For GaSb (zinc blende), the isotropic strain is sought that gives a volume per atom of 27.43 Å³ to within 0.08 Å³. Each setting is evaluated with LDA in the unnamed plane-wave code. Calculations are available only at -1.5, -1, -0.5, 0 and +2.5 %, so the question can be answered only for these settings.

A first calculation is made at -1.5 % and gives 26.44 Å³. As the result is too low and a stretched lattice has more volume per atom, the search moves to -0.5 %. That run gives 27.25 Å³. The direction of the last step was correct, but the target was not reached. Continuing to +2.5 % gives 29.79 Å³. The runs at -0.5 % and +2.5 % fall on either side of the target. A run at 0 %, between them, gives 27.66 Å³. The target 27.43 Å³ falls between the results for -0.5 % and 0 %, which are adjacent settings. Both miss the tolerance. Closest: -0.5 %, at 27.25 Å³. A straight line between the two results crosses the target near -0.28 %.